Among 12 crystals that contain zinc, one with a formation energy of -1.157 eV/atom within 0.020 eV/atom is searched for. Each candidate is calculated in turn with PBE using VASP.

From previous calculations, the mean nearest-neighbour distance is available for each candidate. These values are given below.

| candidate | structure | mean nearest-neighbour distance (Å) |
|---|---|---|
| Mg3ZnTeS3 | Amm2 | 2.4574 |
| Zn3Cd4S7 | Imm2 | 2.4411 |
| MgZnPt6O8 | Pm-3 | 2.1100 |
| V2ZnSe4 | spinel | 2.4911 |
| Zn2Cd2TeSe3 | Pmm2 | 2.5702 |
| Mg2ZnCd3Se5S | P3m1 | 2.5809 |
| Zn3Cd2Se2S3 | R3m | 2.4363 |
| Mg2Zn5SeS6 | R3m | 2.3846 |
| ZnGeO2 | Cmc2_1 | 1.9109 |
| MgZnSn4O10 | Amm2 | 2.0389 |
| NaY2Zn8In | Pmm2 | 2.7406 |
| ScZn2AuPd4 | R-3m | 2.7028 |

Among crystals that contain zinc, a larger mean nearest-neighbour distance has mostly been found together with a higher formation energy in earlier calculations, and the search is guided accordingly.

For Mg3ZnTeS3, the first candidate, the formation energy comes out as -1.120 eV/atom. Too high. A smaller mean nearest-neighbour distance is chosen next, that of Zn3Cd4S7 (2.4411 Å), which yields -0.687 eV/atom. Zn3Cd4S7 does not follow the rule of thumb, as its result moved away from the target. The mean nearest-neighbour distance thus does not account for everything, and the search is continued. Since the value is too high, MgZnPt6O8 is calculated next for its smaller mean nearest-neighbour distance of 2.1100 Å. The result is -0.619 eV/atom. The result for MgZnPt6O8 moved away from the target, against the rule of thumb, so the mean nearest-neighbour distance is not all that counts. The search is continued. Since the value is too high, ZnGeO2 is calculated next for its smaller mean nearest-neighbour distance of 1.9109 Å. The result is -1.160 eV/atom. This crystal is therefore the one that was sought, and the search ends.